## Volume per atom of LaTi2BiO6 (P4/mmm) as a function of pressure

At what pressure does the volume per atom of LaTi2BiO6 (P4/mmm) come to 12.029 Å³, within 0.040 Å³? To answer this, we carried out PET-OMat-S calculations with UPET 0.3.1. Runs could be performed only at 0, 4, 8 and 12 GPa.

At 0 GPa, the first calculation yields 12.552 Å³.

At this point the value is too high. It is known that pressure lowers the volume per atom. Following this, we chose 8 GPa, which gives 12.044 Å³.

That result lies within the tolerance, so the search stops after two runs.